This memo describes a search among 11 crystals of space group Pm for a crystal whose Debye temperature is 179.06 K, within 10.00 K. Each candidate is calculated in turn with PET-MAD-S 1.6 in UPET. From earlier calculations, the mean nearest-neighbour distance is already known for each candidate. The values are as follows.

| candidate | mean nearest-neighbour distance (Å) |
|---|---|
| Zr3Hf5Si8 | 2.5682 |
| Pt4SiSn3 | 2.5811 |
| PdPtIr2Si4 | 2.3997 |
| Ga2In2SbP3 | 2.4623 |
| ScAl2InN4 | 1.9428 |
| TiTa2VC2 | 2.1068 |
| CuAg3Sb4S8 | 2.4364 |
| ZrHf3Si2N2 | 2.3507 |
| Ba4ClF7 | 2.6233 |
| Ti2PtIrSi4 | 2.4050 |
| Ga2In2SbN3 | 2.0405 |

The selection is guided by a trend seen in earlier results for crystals of space group Pm: a larger mean nearest-neighbour distance mostly comes with a lower Debye temperature.

First, ScAl2InN4 is calculated, giving 595.98 K.

That is too high. A candidate with a larger mean nearest-neighbour distance is needed, so Ba4ClF7 (2.6233 Å) comes next and gives 174.36 K.

That value is close enough to 179.06 K, so this crystal is the one sought, found after two runs.